The task: find the pressure at which MoS2 (P6_3/mmc) has a volume per atom of 16.146 Å³, to within 0.050 Å³. We compute with PBE+D3(BJ) in GPAW. Runs are possible at 0, 1.5, 3 and 4.5 GPa, and at no other setting.

The search begins at 0 GPa, which gives 17.259 Å³. The current result is too high. We use the fact that pressure lowers the volume per atom and choose 1.5 GPa as the next setting. This run gives 16.809 Å³. The direction is right, the step too small. At 3 GPa, further on, we obtain 16.459 Å³. The linear estimate from the last two runs points to about 4.3 GPa. We run at 4.5 GPa, the closest available setting, and obtain 16.164 Å³. With this run the target 16.146 Å³ is met within the tolerance. The search is complete after four runs.

Below, the runs appear in the order in which we perform them.

| pressure (GPa) | volume per atom (Å³) |
|---|---|
| 0 | 17.259 |
| 1.5 | 16.809 |
| 3 | 16.459 |
| 4.5 | 16.164 |